Calculations with PBEsol, run in GPAW 26.7.0, are used here to find which of 12 films with (110) faces that contain chlorine has an electron affinity of 2.04 eV, within a tolerance of 0.10 eV, testing one candidate at a time. The starting point is the mean nearest-neighbour distance of each candidate, which earlier calculations have already supplied:

| candidate | crystal structure | film | mean nearest-neighbour distance (Å) |
|---|---|---|---|
| CsCl(110) | – | 14 Å, Cl at the surface | 3.4882 |
| LiCl(110) | rock salt | 12.6 Å | 2.4582 |
| Na2BrCl(110) | P4/mmm | 5.8 Å | 2.8074 |
| NaCl(110) | rock salt | 11.9 Å | 2.7352 |
| Cs2Ga2Br3Cl3(110) | Fmm2 | 15.0 Å | 2.6985 |
| NaLiCl2(110) | P4/mmm | 10.7 Å | 2.5759 |
| CsKCl2(110) | – | 9 Å, Cs at the surface | 3.0971 |
| LiAgCl2(110) | P4/mmm | 10.7 Å | 2.5830 |
| CuCl(110) | zinc blende | 7.5 Å | 2.2438 |
| CsRbCl2(110) | P4/mmm | 13.5 Å | 3.3011 |
| RbKCl2(110) | – | 9 Å, Rb at the surface | 3.0901 |
| AgCl(110) | rock salt | 9.6 Å | 2.6617 |

Previous results for films with (110) faces that contain chlorine point to a pattern. Those with a larger mean nearest-neighbour distance tend to have a smaller electron affinity, and this pattern steers the search.

The calculation for Cs2Ga2Br3Cl3(110), the first candidate, gives 4.55 eV.

The result is above the target. Turning to a crystal with a larger mean nearest-neighbour distance, we pick CsRbCl2(110) (3.3011 Å) and get 1.17 eV.

Following a straight line through the latest pair of results gives a mean nearest-neighbour distance of about 3.1460 Å. At 3.0971 Å, CsKCl2(110) is the closest candidate left, and it gives 0.87 eV.

The result for CsKCl2(110) moved away from the target, against the rule of thumb, so the mean nearest-neighbour distance is not all that counts. The search goes on. To bring the value up toward the target, we take Na2BrCl(110), with a smaller mean nearest-neighbour distance of 2.8074 Å. Its result is 1.98 eV.

This is close enough to the target of 2.04 eV, so this crystal is the one the search was looking for, found after four runs.